**Selecting from films with (001) faces by ionisation energy**

Which of 12 films with (001) faces has an ionisation energy of 5.077 eV, within 0.070 eV? The ionisation energy is calculated with PBEsol in VASP 6.6.1, one candidate at a time. The following values of band gap for the candidates come from earlier calculations.

```
candidate      crystal structure                              film  band gap (eV)
Ge(001)                  diamond                   5.7 Å, H-capped          1.789
Sn(001)                  diamond                   6.5 Å, H-capped          1.159
LiGaO2(001)             I4_1/amd                            10.7 Å          1.537
RbCl(001)              rock salt                            16.3 Å          4.795
GeTe(001)              rock salt                            10.7 Å          0.503
PtI2(001)                 P2_1/c                            10.0 Å          0.541
SiGe2H(001)                    –  10 Å, H-capped, H at the surface          0.862
Al2Si2O7(001)               C2/c                             4.4 Å          3.812
TiGeO4(001)               P2_1/c                             7.4 Å          1.867
KI(001)                rock salt                            17.5 Å          3.939
Zn2Te3O8(001)               C2/c                            17.3 Å          3.267
Sr2PdO3(001)                   –           13 Å, Sr at the surface          0.250
```

For films with (001) faces, earlier results show that the ionisation energy is mostly higher when the band gap is larger, so the next candidate is chosen with that in mind.

TiGeO4(001) comes first. Its ionisation energy is 6.646 eV. That is too high, so a crystal with a smaller band gap comes next: Sr2PdO3(001), with 0.250 eV. It gives 2.808 eV. A straight line through the last two results puts the target at a band gap of about 1.206 eV. Of those left, Sn(001) comes nearest (1.159 eV), and it gives 5.028 eV. This crystal is the one that was looked for, so the search ends here.